## Search among crystals that contain silicon for a crystal with a prescribed band gap

Among 12 crystals that contain silicon, we searched for one with a band gap of 5.66 eV, within 0.20 eV, calculating one candidate at a time with GPAW 26.7.0 at the PBE+D3 level.

Each candidate's mean atomic mass, known in advance, is listed below.

```
candidate      structure  mean atomic mass (u)
Li2ZnSi2O6            P2                    21
SiO2                C2/c                    20
BaSi                Cmcm                    83
ZnSiAs2            I-42d                    61
ZnSiN2              P3m1                    30
SiPbC2             P-4m2                    65
SiP2O7            P6_3/m                    20
SiS2            P6_3/mmc                    31
Si3P4             P6_3/m                    30
SiSnC2             P-4m2                    43
K2SiF6             Fm-3m                    24
Mg2Si       antifluorite                    26
```

Earlier results for crystals that contain silicon show that those with a higher mean atomic mass mostly have a smaller band gap. This guides the choice among the candidates.

A first calculation for Li2ZnSi2O6 gives 4.05 eV.

Since the result falls short of the target, we moved to a lower mean atomic mass and calculated SiO2 (20 u), obtaining 5.72 eV.

The search therefore ends with this crystal, which is the one that was sought.